# Screening crystals of three elements by minimum direct gap

r2SCAN calculations in VASP 6.6.1 are run on 15 crystals of three elements, one at a time, until one shows a minimum direct gap of 3.610 eV within 0.200 eV.

The mean nearest-neighbour distance of every candidate is known from earlier calculations and listed below.

```
candidate                   mean nearest-neighbour distance (Å)
MgHgS2 (I-42d)                                            2.475
Li5NbO5 (C2/m)                                            1.955
LaPtSb (half-Heusler)                                     2.960
Pb3Te2S (I4/mmm)                                          3.077
InAsO4 (Cmmm)                                             1.877
Tl3AsSe3 (R3m)                                            2.733
CsZnCl3 (cubic perovskite)                                2.713
BaTeF6 (Fdd2)                                             2.118
AgBiO2 (P4mm)                                             2.271
LiTaS3 (R3c)                                              2.363
RbNbN2 (R-3m)                                             2.324
Si2N2O (Cmc2_1)                                           1.663
MgIn2S4 (spinel)                                          2.513
Y2Hf2O7 (Fd-3m)                                           2.113
BaSr2O3 (P-3m1)                                           2.628
```

In earlier results on crystals of three elements, the minimum direct gap was mostly smaller for those with a larger mean nearest-neighbour distance. This trend guides the choice.

We begin with Pb3Te2S. Its minimum direct gap comes out as 0.577 eV.

To raise the value, the next choice has a smaller mean nearest-neighbour distance: LiTaS3, with 2.363 Å, giving 1.268 eV.

The result lies below the target. A crystal with a smaller mean nearest-neighbour distance comes next, Li5NbO5 (1.955 Å), and gives 3.669 eV.

The result meets the target, so this crystal ends the search.